Looking for the strain along [100] under uniaxial stress that gives MgHg2Te2S (Imm2) a volume per atom of 30.53 Å³ (within 0.01 Å³). Using PBEsol in VASP 6.6.1. The available settings are -1, 0, +1 and +2 %. Nothing in between can be run.

First run at 0 %: 30.48 Å³.

+1 % is next, because stretching a crystal usually gives it more volume and the value so far is too low. It gives 30.53 Å³.

Close enough to 30.53 Å³. Search done after two runs.